Determination of the share of Sn replaced by Al at which TiWSn4 (Fdd2) attains a target volume per atom

The question addressed was at which share of Sn replaced by Al the volume per atom of TiWSn4 (Fdd2) attains 21.16 Å³, within 0.10 Å³. It was answered by PBEsol calculations performed with SIESTA. Calculations can be performed only at the following settings: 0, 25, 50, 75 and 100 %.

At 50 %, a value of 19.83 Å³ was obtained in the first run.

The first value lies below the target. To establish which way to proceed, a second run was carried out at 0 %. The result was 21.21 Å³. The tolerance is met, and the search is concluded with two runs in total.